## Pressure required for a target lattice parameter a in SiTeO4 (Cmmm)

For SiTeO4 (Cmmm), the pressure that gives a lattice parameter a of 6.620 Å within 0.006 Å is determined with PBE+D3(BJ), using CP2K. Runs are restricted to 0, 5, 10, 15 and 20 GPa.

The search is started at 0 GPa, where 6.690 Å is obtained. Because pressure usually shortens the lattice parameters, and the value so far is too high, the search was moved to 5 GPa. A value of 6.651 Å was found. A straight-line estimate through the last two points gives about 9.0 GPa. The nearest available setting is 10 GPa, and it yields 6.618 Å. The search is concluded after three runs. The setting 10 GPa gives 6.618 Å, which meets the target of 6.620 Å.